For LiAgO (half-Heusler), we search for the pressure that brings the density to 6.0 g/cm³, within 0.1 g/cm³. Each run uses SCAN in VASP 6.6.1. The available runs use 0, 5, 10 and 20 GPa, and nothing lies in between.

We start at 0 GPa and obtain 5.7 g/cm³.

So far the value is too low. We know that pressure raises the density. This points to 5 GPa as the next setting, and it yields 6.0 g/cm³. The result falls within the tolerance, which completes the search.